At which pressure does Sr2RhO4 (I4/mmm) have a lattice parameter a of 3.927 Å, to within 0.004 Å? We address this with PBE calculations in VASP. Runs were possible only at the settings 0, 3, 6 and 9 GPa.

A first calculation at 6 GPa returns 3.872 Å. The value obtained so far is too low. Since pressure usually shortens the lattice parameters, the search moves to 0 GPa. This run gives 3.926 Å. This is close enough to the target value of 3.927 Å. The search therefore ends.